# Target density for Ge (diamond): scan of strain along [111] under uniaxial stress

Sought: the strain along [111] under uniaxial stress at which Ge (diamond) has a density of 5.33 g/cm³, within 0.01 g/cm³. Calculations with r2SCAN+rVV10 in VASP. Runs are possible only at -1.6, -0.8, 0, +0.8 and +1.6 %.

The first run, at -1.6 %, gives 5.36 g/cm³. 0 % comes next, because the value is too high and stretching a crystal usually lowers its density. It yields 5.30 g/cm³. The last two runs, joined by a straight line, put the target near -0.80 %. At -0.8 %, the closest setting available: 5.33 g/cm³. The search is complete after three runs, as this result lies within tolerance.